## Mean nearest-neighbour distance as a selection criterion for crystals that contain germanium

From a set of 13 crystals that contain germanium, a crystal with a mean nearest-neighbour distance of 2.5913 Å, allowing a deviation of 0.0100 Å, is to be found. Each candidate is calculated individually in the unnamed code at the HISS level.

Before the search, the mean atomic mass of each candidate is already available, as shown in the following table.

```
candidate              mean atomic mass (u)
TiNiGe (half-Heusler)                    60
NiSiGe (P4/nmm)                          53
SrCaGe2O6 (Pmma)                         37
Ru4SiGe (P4/mmm)                         84
MgGeSb2 (I-42d)                          85
HfMnIrGe (F-43m)                        125
TiGe (NiAs type)                         60
Pd3Ge (I4/mcm)                           98
HfGeSe4 (I4_1/a)                         95
MgGeBi2 (I-42d)                         129
Cd2Ge2As3P (C2)                          78
Mn3Cd2Re3Ge4 (Cmmm)                     103
WGe2 (I4/mmm)                           110
```

Candidates are selected using a trend found in earlier results for crystals that contain germanium: those with a higher mean atomic mass mostly have a larger mean nearest-neighbour distance.

1. As the first candidate, SrCaGe2O6 is calculated, and its mean nearest-neighbour distance comes out as 2.0174 Å.
2. The last result falls short of the target. A candidate with a higher mean atomic mass is therefore calculated: MgGeBi2 (129 u), which yields 2.7634 Å.
3. From the last two results, a linear estimate points to a mean atomic mass of roughly 108 u. Among those left, WGe2 is closest with 110 u. It returns 2.6466 Å.
4. Drawing a straight line through the last two points, the target should sit near a mean atomic mass of 101 u. Mn3Cd2Re3Ge4 is nearest among those left, with 103 u, and comes out at 2.5914 Å.

This is within the tolerance around the target of 2.5913 Å, so this crystal is the one sought. The search is ended after four runs.